This section identifies which of 13 crystals of space group Cm has a minimum direct gap of 1.718 eV, within 0.100 eV. The minimum direct gap is calculated for one candidate at a time with HSE06 in VASP 6.6.1. The geometries used here come from an earlier relaxation with r2SCAN.

The table below lists the candidates together with their known mean atomic mass.

| candidate | mean atomic mass (u) |
|---|---|
| Zn2CdHg3Te6 | 134 |
| GeAs2Te2S2 | 77 |
| Al5SbAs3P | 51 |
| GaInAsP | 73 |
| GeBi2Te2S2 | 116 |
| ZrTi2GeO8 | 32 |
| BaSrSb2O6 | 56 |
| Ga2Se2S | 66 |
| Sc2AlInN4 | 36 |
| GeSb2Te2S2 | 91 |
| CaVAsO6 | 29 |
| In2AsP | 84 |
| Ga3SbAs2 | 80 |

In earlier work on crystals of space group Cm, crystals with a higher mean atomic mass were mostly found to have a smaller minimum direct gap. The search uses this tendency to select candidates. BaSrSb2O6 is taken first and gives 2.654 eV. As the result exceeds the target, the next candidate has a higher mean atomic mass. This is GeAs2Te2S2, at 77 u, which gives 0.559 eV. A straight line through the last two results places the target at a mean atomic mass of about 65 u. Of the remaining candidates, Ga2Se2S comes closest (66 u) and gives 1.757 eV. The result matches the target of 1.718 eV within the tolerance, so this is the crystal that was looked for.